Calculations with PBE in VASP 6.6.1 are used to determine the biaxial strain in the (0001) plane at which Nb7Co6 (R-3m) has a density of 8.96 g/cm³, within 0.02 g/cm³. Calculations are available only at 0, +1.5, +3 and +4.5 %, so the question can be answered only for these settings.

A first calculation is made at +4.5 % and gives 8.50 g/cm³.

Given that stretching a crystal usually lowers its density, and that the present value is too low, the setting +3 % follows. Its result is 8.65 g/cm³.

Drawing a straight line through the two most recent results puts the target near −0.1 %. The closest setting that can be used, 0 %, yields 8.97 g/cm³.

In total three runs were needed, as this result falls within the tolerance.